Which of 11 crystals of three elements has a band gap of 7.98 eV, to within 0.30 eV? To answer this, the band gap is calculated for one candidate at a time, with r2SCAN+D4 in the unnamed code.

The candidates, with their known mean atomic mass, are listed in the following table.

```
candidate	structure	mean atomic mass (u)
BaZrO3	cubic perovskite	55
BiVO4	I4_1/amd	54
AgNO3	R3c	34
LiNbO3	R-3	30
KHF2	I4/mcm	20
AgNO3	R3m	34
BeSO4	I-4	18
MgV2O6	C2/m	25
CuInS2	chalcopyrite	61
MnV2O6	C2/m	28
CsPbCl3	cubic perovskite	89
```

Earlier results for crystals of three elements show that those with a higher mean atomic mass mostly have a smaller band gap. This guides the choice of the next candidate. We start with CuInS2. Its band gap is 0.39 eV. The result is below the target. We therefore move to a lower mean atomic mass and take BeSO4 (18 u), which gives 7.96 eV. This crystal is therefore the one we were looking for, and no further candidates need checking.